### Selecting from crystals that contain phosphorus by their band gaps

Among 9 crystals that contain phosphorus, we look for one whose band gap comes to 0.26 eV, allowing 0.04 eV. The band gap is obtained with PBE+D3(BJ) in CP2K 2026.2, candidate by candidate. The crystal structures had been relaxed beforehand with PBE.

Already available for all candidates is the mean atomic mass, listed in the following table.

```
candidate	structure	mean atomic mass (u)
Ca2Cu6P5	I4/mmm	47
Ca3Hg3AsP2	P-62m	95
Ga8As7P	Cm	70
K3GaP2	C2/c	41
AlB2Sb3P6	P31m	50
Al5Sb2P3	R3m	47
In4Au3P7	R3m	91
Li4CuAgP2	R3m	33
AlGa3B2P6	Cm	37
```

For crystals that contain phosphorus, earlier results link a higher mean atomic mass to a smaller band gap in most cases. The choice of the next candidate follows this rule. A first calculation, for AlGa3B2P6, yields a band gap of 0.90 eV. Above the target as it is, this result calls for a crystal with a higher mean atomic mass. The choice falls on Ga8As7P, with 70 u, which gives 0.27 eV. Since this falls within the tolerance, the search is complete and this crystal is the answer.